Which share of S replaced by Te gives W2MoSe2S4 (single layer) a lattice parameter a of 3.231 Å, within 0.010 Å? Runs with r2SCAN in VASP settle this. Calculations can only be run at the following settings: 0, 25, 50, 75 and 100 %.

A first calculation at 25 % yields 3.287 Å.

Too high, but the direction cannot be judged from one point. A second run at 75 % gives 3.416 Å.

A linear estimate from the last two runs puts the target near 3 %. We take the closest setting, 0 %, and obtain 3.230 Å.

That is close enough to the target, so we stop here.